### Which strain along [100] under uniaxial stress gives MnHO2 (P2_1/c) the wanted volume per atom

The question here is which strain along [100] under uniaxial stress brings the volume per atom of MnHO2 (P2_1/c) to 6.850 Å³, within 0.006 Å³. I ran LDA in VASP to find it. The available runs cover -1.5, 0, +1.5 and +3 % and nothing in between.

Starting at +1.5 %, I obtain 6.885 Å³. With the value too high, I used what is known from physics: stretching a crystal usually gives it more volume. That pointed me to 0 %, and the run gave 6.847 Å³. This lies close enough to the target of 6.850 Å³, and I stopped after two runs.